## Finding a target elastic constant C12 among crystals of two elements

We looked for a crystal among 9 crystals of two elements whose elastic constant C12 is 56.3 GPa, within 4.0 GPa, calculating one candidate at a time using PET-OMAD-S in UPET.

The volume per atom of each candidate is known from earlier calculations and listed below.

```
candidate   structure  volume per atom (Å³)
SiS2           P3_221                  21.0
PdSi            P2_13                  13.9
LaAg3           Fm-3m                  22.2
Li2Cd5         P4/mbm                  19.9
RuSe2            Pa-3                  17.2
MoP           WC type                  14.1
NbZn3      Cu3Au type                  14.6
KC           I4_1/acd                  25.5
BaBi3      Cu3Au type                  32.4
```

Earlier data on crystals of two elements point the way here. Those with a larger volume per atom mostly show a lower elastic constant C12.

The first candidate is NbZn3, whose elastic constant C12 comes out at 98.0 GPa.

Since the value is too high, the next candidate should have a larger volume per atom. That is Li2Cd5, at 19.9 Å³, and it yields 30.9 GPa.

A straight-line estimate through the last two results lands at a volume per atom of about 17.9 Å³. Since RuSe2, at 17.2 Å³, is closest among the rest, it was run next and gave 58.9 GPa.

This crystal meets the target of 56.3 GPa and is the one we wanted. The search took three runs.